For CoIr2 (CdI2 type), we search for the biaxial strain in the (0001) plane at which the volume per atom equals 13.38 Å³ within 0.03 Å³. All runs use PBEsol in Quantum ESPRESSO. Only 0, +1, +2 and +3 % are available as settings for the runs.

At +1 %, the first calculation yields 13.20 Å³. The current result is too low. We use the fact that stretching a crystal usually gives it more volume and choose +2 % as the next setting. This run gives 13.40 Å³. The result meets the target 13.38 Å³ within the tolerance, and we stop here after two runs.